# Al2TeC (R3m): thickness of a film with (11-20) faces required for a given surface energy

Problem: at which thickness of a film with (11-20) faces does the surface energy of Al2TeC (R3m) reach 0.431 J/m², within 0.030 J/m²? Calculations with PBEsol in GPAW answer this. The calculations are restricted to the settings 5.4, 9.1, 12.7 and 16.3 Å.

First run: 16.3 Å, result 0.304 J/m².

The first run used a setting at one end of the range, and its value was too low. Only settings on one side remain, so the next run uses 12.7 Å. It gives 0.429 J/m². The tolerance is met, so no further run is needed.